Using LAMMPS with Tersoff, runs for Si2Ge (P3m1) at different values of strain along [0001] under uniaxial stress are made until the mean nearest-neighbour distance comes within 0.001 Å of 2.359 Å. Runs can be done at -3, -2, -1 and 0 % only.

First run at 0 %: 2.374 Å.
Because stretching a crystal usually moves its atoms apart, a value that is too high means stepping toward −2 %. Result: 2.359 Å.
That is within tolerance, so the search stops here.